# Searching films that contain nitrogen for a chosen ionisation energy

We search 10 films that contain nitrogen for an ionisation energy of 5.38 eV, within 0.10 eV. Candidates are calculated one by one with PBE in CP2K 2026.2. All crystal structures had been relaxed with PBEsol before these calculations. Each candidate's band gap, taken from earlier calculations:

| candidate | crystal structure | film | band gap (eV) |
|---|---|---|---|
| Sc5Al3B2N10(11-20) | – | 8 Å, B at the surface | 0.69 |
| BN(11-20) | wurtzite | 7.6 Å | 3.99 |
| In3As2N(100) | Imm2 | 6.0 Å | 0.67 |
| ZnGeN2(11-20) | P3m1 | 6.4 Å | 0.53 |
| GaAl3N4(010) | Cm | 4.7 Å | 1.89 |
| YAl2N3(110) | Cmc2_1 | 5.0 Å | 1.78 |
| AlGaIn2N4(11-20) | R3m | 8.3 Å | 0.64 |
| Y2Sc3N5(010) | Immm | 4.7 Å | 0.52 |
| AlIn2N3(010) | Imm2 | 20.3 Å | 0.60 |
| Si3N4(0001) | – | 7 Å, N at the surface | 1.95 |

Earlier results on films that contain nitrogen show band gap and ionisation energy rising together in most cases. So a larger band gap points to a higher ionisation energy.

1. First comes Y2Sc3N5(010), with a result of 3.05 eV.
2. This lies below the target. We move to a larger band gap and pick Si3N4(0001) (1.95 eV). It gives 5.98 eV.
3. With a straight line through the last two results, we expect the target near a band gap of 1.66 eV. We take YAl2N3(110) (1.78 eV) and get 3.40 eV.
4. The value is too low. Next comes GaAl3N4(010), whose band gap is larger, at 1.89 eV. It gives 5.38 eV.

This is the crystal we looked for.